**Control of distance to the site's neighbours in GeTe (R3m) by share of Ge replaced by Sb**

Using PET-OMat-S in UPET, runs at several settings of the share of Ge replaced by Sb are made until the distance to the site's neighbours of GeTe (R3m) lies within 0.0100 Å of 3.0816 Å. The available settings are limited to 0, 6.25, 12.5 and 25 %.

The first run, at 6.25 %, gives 2.9792 Å.

This is too low, and one run does not show in which direction to go, so a second run is made at 25 %. It gives 3.0768 Å. With this result inside the tolerance, the search is complete after two runs.